Calculations with r2SCAN in VASP 6.6.1 are used to establish the thickness of a hydrogen-capped film with (111) faces that gives Si (diamond) an ionisation energy of 4.87 eV, to within 0.01 eV. Runs are limited to the following settings: 6.3, 9.4, 12.6 and 15.7 Å.

At 6.3 Å, a value of 5.06 eV is obtained. The first run was made at an extreme of the available settings, and the value obtained was too high. Only the settings on one side therefore remain, and 12.6 Å is taken next. It gives 4.90 eV. The result moved toward the target without reaching it. Continuing to 15.7 Å gives 4.87 eV. Agreement with the target within the tolerance is reached, and the search is closed, three runs having been made.